Among 10 crystals of two elements, which has an effective hole mass of 0.354 mₑ, within 0.060 mₑ? To find out, we calculated the effective hole mass of one candidate at a time with PBE in the unnamed plane-wave code.

The following table lists the band gap of each candidate, taken from earlier calculations.

| candidate | band gap (eV) |
|---|---|
| Gd2O3 (Ia-3) | 2.889 |
| BAs (zinc blende) | 1.207 |
| HfO2 (P2_1/c) | 4.040 |
| RbI (rock salt) | 3.776 |
| Si9Ge5 (R3m) | 0.412 |
| PbCl2 (rutile) | 3.107 |
| MgSe (rock salt) | 1.772 |
| Si9Ge (R3m) | 0.552 |
| CdS (zinc blende) | 1.041 |
| PbBr2 (rutile) | 2.584 |

In earlier results for crystals of two elements, the band gap and the effective hole mass mostly rise together, so that a larger band gap goes with a larger effective hole mass. We use this to pick candidates.

We started with BAs, which gives 0.232 mₑ. The value lies below the target. A crystal with a larger band gap is therefore next: MgSe, whose band gap is 1.772 eV. It gives 0.349 mₑ. This crystal satisfies the target of 0.354 mₑ, which ends the search.